Finding a crystal with a target density among crystals of four elements

This section identifies a crystal among 14 crystals of four elements whose density equals 3.6 g/cm³ within 0.3 g/cm³. Each candidate is calculated in turn with r2SCAN in VASP.

The table below lists the mean atomic mass, which we know in advance for all candidates.

```
candidate            mean atomic mass (u)
Ca4RhIrO8 (C2/m)                     41.7
Ca2ZrSnO6 (I4/m)                     38.6
AlInBSb3 (Cm)                        86.3
ScAlSiO (R-3m)                       29.0
Rb2KNbO8 (I-42m)                     35.9
TaPbNO2 (P4/mmm)                     86.8
GaIn4B3N8 (P3m1)                     42.1
LaLuMgO4 (Aem2)                      57.5
Ba2ScTaO6 (Amm2)                     59.7
V2W2Si5Ge3 (Pm)                      69.0
Na4Li8HgPb3 (Pm-3m)                  60.6
HfTaVN3 (P3m1)                       75.4
In3Ni2Cu3Pd4 (P3m1)                  89.8
HfTa2V4N7 (C2/m)                     60.2
```

In earlier results for crystals of four elements, crystals with a higher mean atomic mass mostly show a higher density. The search relies on this trend.

We start with V2W2Si5Ge3 and obtain a density of 8.4 g/cm³.

The result lies above the target, which points to Ca2ZrSnO6 with its lower mean atomic mass of 38.6 u. It yields 5.0 g/cm³.

A lower mean atomic mass should lower the result, so we calculate ScAlSiO, with 29.0 u, and find 3.0 g/cm³.

A linear estimate from the last two results places the target near a mean atomic mass of 31.9 u. The nearest remaining candidate, Rb2KNbO8 with 35.9 u, yields 3.7 g/cm³.

With this result inside the tolerance, the search identifies this crystal and concludes after four runs.